# The mean nearest-neighbour distance across crystals of space group I-42m: looking for a given value

Which of 10 crystals of space group I-42m has a mean nearest-neighbour distance of 1.8156 Å, within 0.0300 Å? To find out, I calculated the mean nearest-neighbour distance for one candidate at a time. I used PET-MAD-S 1.6 in UPET.

The mean atomic mass is already known for every candidate. It is listed in the table below.

```
candidate   mean atomic mass (u)
ZrHf2SnSe8                 99.89
ZnGa2S4                    47.58
ZrHf2SnO8                  57.91
ZrHf2SnS8                  68.62
La2CrO6                    47.31
In4GeSb2Se                106.80
Zn2GaCuS4                  49.03
CaLi2SiO4                  18.25
Ca2InAgSe4                 77.34
Li3PS4                     22.50
```

Earlier results for crystals of space group I-42m show a trend. Those with a higher mean atomic mass mostly have a larger mean nearest-neighbour distance. We use this to guide the choice.

The search begins with ZrHf2SnO8. Its mean nearest-neighbour distance is 2.0318 Å. This result is too high. So the next candidate should have a lower mean atomic mass. I chose La2CrO6, with a mean atomic mass of 47.31 u. It gives 1.9833 Å. Since the value is too high, the search moves to a lower mean atomic mass. The next candidate is Li3PS4, with 22.50 u. It gives 2.1987 Å. The result for Li3PS4 moved away from the target, against the rule of thumb. So the mean atomic mass is not all that counts. The search continues. Since the value is too high, the search moves to a lower mean atomic mass. The next candidate is CaLi2SiO4, with 18.25 u. It gives 1.8097 Å. The result lies within the tolerance. This crystal is the answer, found after four runs.